Locating a desired defect formation energy among tungsten vacancies in crystals that contain silicon

This search covered 10 tungsten vacancies in crystals that contain silicon and sought a defect formation energy of 3.31 eV, within 0.04 eV. Each candidate was calculated individually with PBE using the unnamed plane-wave code. Prior calculations supplied the maximum shift of a host atom for the candidates, which is tabulated as follows.

```
candidate   crystal structure                                               defect  max. shift of a host atom (Å)
WMoSi2Ge2                Cmmm                          W vacancy, cell of 35 atoms                           0.09
W3MoSi8                  Cmmm            W vacancy (site 2 of 2), cell of 35 atoms                           0.08
WMoSi4                     P2            W vacancy (site 1 of 3), cell of 35 atoms                           0.13
W2MoSi6                  Fmmm                          W vacancy, cell of 26 atoms                           0.04
TaW3Si8                I4/mmm            W vacancy (site 1 of 2), cell of 23 atoms                           0.04
TaW3Si7Ge                  Cm            W vacancy (site 1 of 3), cell of 35 atoms                           0.12
WMoSi3Ge                 Amm2                          W vacancy, cell of 35 atoms                           0.17
W2Si3Ge                  Amm2  W vacancy (next to 2 Ge and 8 Si), cell of 35 atoms                           0.17
W2MoSi4Ge2               Imm2                          W vacancy, cell of 26 atoms                           0.12
Ni3W2Si              P6_3/mmc                          W vacancy, cell of 35 atoms                           0.04
```

Earlier results for tungsten vacancies in crystals that contain silicon showed that those with a larger maximum shift of a host atom mostly had a lower defect formation energy. This trend guided the choice of candidates.

The calculation for the W vacancy in WMoSi2Ge2, the first candidate, yielded 2.05 eV.

Since the value fell short of the target, the next candidate was chosen with a smaller maximum shift of a host atom. The calculation for the W vacancy in W2MoSi6 (0.04 Å) yielded 3.29 eV.

The result met the target of 3.31 eV within the tolerance, and this crystal was taken as the one sought.